Which of 12 crystals that contain vanadium has a net spin moment per atom of 0.252 μB, to within 0.010 μB? Candidates are calculated one after another with PBE+D3(BJ) in VASP. Previous calculations give the following values of the density of states near the Fermi level for the candidates.

```
candidate,structure,DOS within 0.2 eV of the Fermi level (states/eV per atom)
VAlAs2I2,Cm,0.3
VSe2,R-3m,0.6
VSbP2Cl2,P-6m2,0.5
VMoTeS3,P3m1,0.4
Hf2VSe2S4,Cm,0.5
ScVF6,P-31m,0.8
VSnSe2S2,C2/m,0.6
VWTe2Se2,P3m1,0.3
VMnSe2S2,P-6m2,0.6
VBi2SbI2,P-6m2,0.8
NbVSe4,P2/m,0.5
VBiS4,P2/m,0.3
```

The search is guided by earlier results for crystals that contain vanadium: in these, a higher density of states near the Fermi level is mostly accompanied by a larger net spin moment per atom.

1. The first candidate is Hf2VSe2S4, whose net spin moment per atom comes out as 0.121 μB.
2. With the value too low, ScVF6 is chosen next for its higher density of states near the Fermi level of 0.8 states/eV per atom. The calculation returns 0.250 μB.

With this result inside the tolerance, the crystal sought has been found after two runs.